For 11 crystals of space group Pm that contain nitrogen, the minimum optical phonon frequency is calculated with PET-OMat-S in UPET 0.3.1, candidate by candidate, until one reaches 94.1 cm⁻¹ within 4.0 cm⁻¹. For each candidate, the bulk modulus is already known from earlier calculations:

| candidate | bulk modulus (GPa) |
|---|---|
| HfSn2N4 | 90.7 |
| ZnAl2SnN4 | 156.2 |
| Sc3Al3In2N8 | 144.1 |
| ZrZnAl2N4 | 158.0 |
| AlIn7Sb2N6 | 41.2 |
| HfGe5N8 | 150.3 |
| CrMo3CN3 | 341.6 |
| Si5SnN8 | 175.5 |
| Ta3CrCN3 | 323.9 |
| SiGeSnN4 | 145.4 |
| Y4Sc2InBN8 | 114.7 |

The choice of candidate follows a trend from earlier results for crystals of space group Pm that contain nitrogen: where the bulk modulus is higher, the minimum optical phonon frequency is mostly higher as well.

The first candidate is ZnAl2SnN4, with a minimum optical phonon frequency of 111.0 cm⁻¹.

The result lies above the target. Next is Y4Sc2InBN8, whose bulk modulus of 114.7 GPa is lower, and the calculation gives 60.7 cm⁻¹.

From the last two results, a linear estimate puts the target at about 142.3 GPa in bulk modulus. Among those left, Sc3Al3In2N8 is nearest at 144.1 GPa, and its result is 94.8 cm⁻¹.

The value meets the target 94.1 cm⁻¹ within the tolerance, so this crystal is the result of the search.